## What biaxial strain in the (11-20) plane gives VMoC (P3m1) the strain normal to the plane we are after

The aim was a strain normal to the plane of 0.535 % for VMoC (P3m1), within 0.050 %, by adjusting the biaxial strain in the (11-20) plane. All runs were PBE calculations in VASP. Bear in mind that the only settings available for runs are -1, -0.5, +0.5 and +1 %.

The first run, at +0.5 %, gave -0.254 %.

So far the value had come out too low. As a crystal that is stretched in a plane usually gets thinner across it, the sensible next step was -0.5 %, and that run gave 0.265 %.

Drawing a straight line through the last two results gives about -1.02 % for the target. The closest setting I could use was -1 %, and there the result was 0.541 %.

That falls within the tolerance, so no further runs were needed.